Goal: among 12 crystals that contain titanium, find one whose elastic constant C44 is 58.5 GPa, allowing 2.0 GPa either way. We run SevenNet-0 in SevenNet 0.13.0 for one candidate at a time.

Here is the volume per atom of each candidate, taken from earlier calculations.

| candidate | volume per atom (Å³) |
|---|---|
| Ti2Sb2O7 (Fd-3m) | 12.26 |
| TiCrCo2Sb2 (R3m) | 17.05 |
| Ti4CrN5 (R-3m) | 9.60 |
| MgTiO3 (R3c) | 10.55 |
| Ti4V2CN (P-3m1) | 13.35 |
| TiNbAlMo (F-43m) | 16.42 |
| Ti2Cr2SiC3 (P3m1) | 10.61 |
| TiCo2Ag (P-6m2) | 14.00 |
| LaYTi2Se6 (Fm-3m) | 24.03 |
| Ca2ZrTiO6 (P4/mmm) | 13.08 |
| La2Ti3PdO10 (I-4m2) | 12.64 |
| SrCaTi2O6 (P4/mmm) | 12.02 |

To choose among the candidates, we lean on earlier results for crystals that contain titanium. In those, a larger volume per atom mostly came with a lower elastic constant C44. Starting with LaYTi2Se6, we get 10.9 GPa. Too low, so the next candidate should have a smaller volume per atom. We take TiCrCo2Sb2 (17.05 Å³) and get 37.2 GPa. A straight line through the last two results puts the target at a volume per atom of about 11.40 Å³. Of the candidates left, SrCaTi2O6 comes nearest (12.02 Å³), and it gives 91.0 GPa. A linear estimate from the last two results points to a volume per atom of roughly 15.06 Å³. The closest remaining candidate is TiCo2Ag, at 14.00 Å³, which gives 40.0 GPa. From the last two results, a straight line suggests a volume per atom of about 13.28 Å³. Among the remaining crystals, Ti4V2CN with 13.35 Å³ is closest. It gives 27.9 GPa. Ti4V2CN does not follow the rule of thumb: its result moved away from the target. So the volume per atom is not everything, and we continue. Since that falls short, we go for a smaller volume per atom. Ti2Sb2O7, with a volume per atom of 12.26 Å³, gives 57.2 GPa. This crystal meets the target of 58.5 GPa within the tolerance, and the search ends.